Which biaxial strain in the (001) plane gives BeO (P4_2/mnm) a maximum zone-centre phonon frequency without LO shift of 961.7 cm⁻¹, within 0.5 cm⁻¹? Runs with PBEsol in VASP 6.6.1 are used to find it. Runs are available only at -1, -0.5, 0, +0.5 and +1 %.

Starting at 0 %, the calculation gives 967.0 cm⁻¹.

This is above the target. A second run at -1 % is needed to see the trend. It gives 971.5 cm⁻¹.

A linear estimate from the last two runs puts the target near +1.18 %. The closest setting is +1 %, which gives 961.5 cm⁻¹.

This value lies close enough to the target of 961.7 cm⁻¹. The search is complete.